We look for an elastic constant C13 of 109 GPa, within 3 GPa, among 14 crystals of space group P3m1. Each candidate is calculated in turn with LDA in VASP. The table below collects the volume per atom for every candidate, as found in earlier calculations.

```json
[
  {"candidate": "Mg3ZnSe4", "volume per atom (Å³)": 24.46},
  {"candidate": "Mg2AsI", "volume per atom (Å³)": 30.07},
  {"candidate": "Al3In3As5P", "volume per atom (Å³)": 24.46},
  {"candidate": "Al3As2P", "volume per atom (Å³)": 21.68},
  {"candidate": "YScAlN3", "volume per atom (Å³)": 11.00},
  {"candidate": "Mg3TeS2", "volume per atom (Å³)": 25.09},
  {"candidate": "Al5Ni2Cu2Pt", "volume per atom (Å³)": 13.73},
  {"candidate": "TiSiC2", "volume per atom (Å³)": 11.28},
  {"candidate": "MgHgSe2", "volume per atom (Å³)": 26.80},
  {"candidate": "Ga2AsP", "volume per atom (Å³)": 20.82},
  {"candidate": "YInN2", "volume per atom (Å³)": 16.09},
  {"candidate": "CdHgTeSe", "volume per atom (Å³)": 30.58},
  {"candidate": "Al2SbAs", "volume per atom (Å³)": 25.53},
  {"candidate": "ScInN2", "volume per atom (Å³)": 14.40}
]
```

Among crystals of space group P3m1, a larger volume per atom has mostly gone with a lower elastic constant C13 in earlier results. The search uses this to pick candidates.

Candidate 1 is Ga2AsP. The calculation gives 35 GPa. Below the target. Next is YScAlN3, with a volume per atom of 11.00 Å³, which is smaller. The calculation gives 108 GPa. The result is within the tolerance. This is the crystal we were searching for.